# How biaxial strain in the (001) plane controls the density of GaSb (zinc blende)

For GaSb (zinc blende), the density depends on biaxial strain in the (001) plane. Which value gives 5.650 g/cm³, within 0.010 g/cm³? PBEsol calculations in VASP 6.6.1 decide. Each run must use one of the listed settings. These are -2.4, -1.2, 0, +1.2 and +2.4 %.

Run one is at 0 %. It yields 5.570 g/cm³. We know that stretching a crystal usually lowers its density. The current value is too low. This points to −1.2 % as the next setting. The result is 5.648 g/cm³. The search ends at −1.2 %. Its value of 5.648 g/cm³ lies within the tolerance. Total: two runs.